**Search over biaxial strain in the (100) plane for a set in-plane stress in SiO2 (rutile)**

At what biaxial strain in the (100) plane does the in-plane stress of SiO2 (rutile) reach 4.262 GPa, within 1.000 GPa? Calculations with PET-OMAD-S+D3(BJ) in UPET answer this. The choice of setting is limited to -1.6, -0.8, +0.8 and +1.6 %.

Starting at -1.6 % gives a value of -9.689 GPa. The last result was too low. The choice of the next setting follows from the fact that more stretching needs more tensile stress. That setting is -0.8 %. It yields -4.553 GPa. By a straight line through the last two results, the target lies at about +0.57 %. +0.8 % is the nearest setting that can be used. It gives 4.711 GPa. That is within the allowed distance from 4.262 GPa. The search is complete.

All runs described above are listed below in the order they were made.

```
strain (%)  in-plane stress (GPa)
-1.6                       -9.689
-0.8                       -4.553
0.8                         4.711
```